Which of 14 crystals that contain phosphorus has a transverse speed of sound of 2.42 km/s, within 0.08 km/s? The transverse speed of sound is calculated for one candidate at a time with PBEsol in GPAW 26.7.0.

Earlier calculations provide the mean nearest-neighbour distance of every candidate. The table shows them.

```
candidate   structure  mean nearest-neighbour distance (Å)
CsMg4P3        P4/mmm                                2.710
Si2P2S         Cmc2_1                                2.198
Al4As3P         Pm-3m                                2.602
InPO4        I4_1/amd                                1.668
AlInBiP          P3m1                                2.512
NbP         NiAs type                                2.523
Sr2PCl           R-3m                                3.020
In3AsP2        I4/mmm                                2.720
Al2PN            P3m1                                2.029
Rb4HgP2          R-3m                                2.975
CaCd2P2         P-3m1                                2.668
ZnSiP2          I-42d                                2.280
In3CuP2Te2      P-4m2                                2.551
Zn2Si2As3P         C2                                2.327
```

For crystals that contain phosphorus, earlier results link mean nearest-neighbour distance and transverse speed of sound. A larger mean nearest-neighbour distance usually comes with a lower transverse speed of sound. The next candidate is chosen on this basis.

The first calculation, for Al2PN, gives 4.48 km/s. The result lies above the target. Next is Rb4HgP2, with a larger mean nearest-neighbour distance of 2.975 Å. It gives 1.44 km/s. The linear estimate from the last two results is a mean nearest-neighbour distance of about 2.670 Å. Among the remaining candidates, CaCd2P2 is nearest, with 2.668 Å. The result is 2.75 km/s. Joining the last two results with a straight line gives a target mean nearest-neighbour distance of about 2.745 Å. Next is In3AsP2, the closest left at 2.720 Å. It gives 2.42 km/s. This crystal matches the target. The search ends after four runs.